Target mean nearest-neighbour distance of Al2InAs2N (I-4m2) and the biaxial strain in the (001) plane that yields it

The aim is to find the biaxial strain in the (001) plane that brings the mean nearest-neighbour distance of Al2InAs2N (I-4m2) to 2.2737 Å, within 0.0010 Å. We answer this with PBE in CP2K. The available settings are limited to -1, 0, +1 and +2 %.

We start at 0 % and obtain 2.2817 Å. We know that stretching a crystal usually moves its atoms apart. As the present value is too high, the search continues with −1 % and obtains 2.2738 Å. The search therefore ends after two runs, since the result falls within the tolerance.